Target: a band gap of 4.6 eV, within 0.3 eV. Candidates: 11 crystals of space group Amm2 that contain fluorine. Each is calculated with PBEsol in VASP 6.6.1, one at a time.

For each candidate, the volume per atom from earlier calculations is shown in the table.

| candidate | volume per atom (Å³) |
|---|---|
| Ag2BrF | 18.775 |
| Mg3CdH5F3 | 10.944 |
| NaLiMg2F6 | 10.470 |
| Mg3CdF8 | 12.001 |
| NbSe2F | 26.634 |
| NaLiFe2F6 | 10.667 |
| NaLiB2F8 | 11.348 |
| NbTlF8 | 13.738 |
| VTlF8 | 13.523 |
| TaTlF8 | 13.741 |
| Mg3CdH6F2 | 10.850 |

The choice is guided by earlier results for crystals of space group Amm2 that contain fluorine. In these, the band gap is mostly smaller where the volume per atom is larger.

1. A first calculation on VTlF8 gives 1.6 eV.
2. The value is below the target, so we pick a smaller volume per atom. NaLiMg2F6 has 10.470 Å³ and gives 6.9 eV.
3. From a straight line through the last two points, the target lies near a volume per atom of 11.795 Å³. We take Mg3CdF8, at 12.001 Å³, and get 4.8 eV.

This crystal is the one that was looked for.